Finding the biaxial strain in the (110) plane that gives Nb2Ru9Mo (P4/mmm) a chosen mean nearest-neighbour distance

In this part I wanted to find out at which biaxial strain in the (110) plane the mean nearest-neighbour distance of Nb2Ru9Mo (P4/mmm) reaches 2.62 Å, within 0.01 Å. To answer this I ran calculations with PBE in Quantum ESPRESSO 7.5. My calculations are limited to the settings -4.5, -3, -1.5 and 0 %.

For a starting point I chose 0 %. This gave 2.72 Å. Because stretching a crystal usually moves its atoms apart, and my value was too high, I tried -1.5 % next and obtained 2.69 Å. From a linear estimate based on the last two runs, the target should be at about -5.0 %. I ran the closest available setting, -4.5 %, and got 2.62 Å. Since this lies within the tolerance, I took it as the final result and stopped.